Finding the biaxial strain in the (100) plane that gives Mg3ZnO4 (Pmmm) a set band gap

At which biaxial strain in the (100) plane would the band gap of Mg3ZnO4 (Pmmm) come to 3.30 eV, within 0.01 eV? We answered this with LDA runs in SIESTA. Runs were possible only at -1, 0, +1 and +2 %.

Starting at 0 %, we obtained 3.22 eV. The result fell short of the target. To find the direction, a second run followed at +2 %, which gave 3.06 eV. A linear estimate from the last two runs put the target near −1.0 %, so we ran at −1 %, the closest setting available. It gave 3.30 eV. The value was within the tolerance, which ended the search.

For reference, the table gives every run in the order it was made.

```
strain (%)  band gap (eV)
0                    3.22
2                    3.06
−1                   3.30
```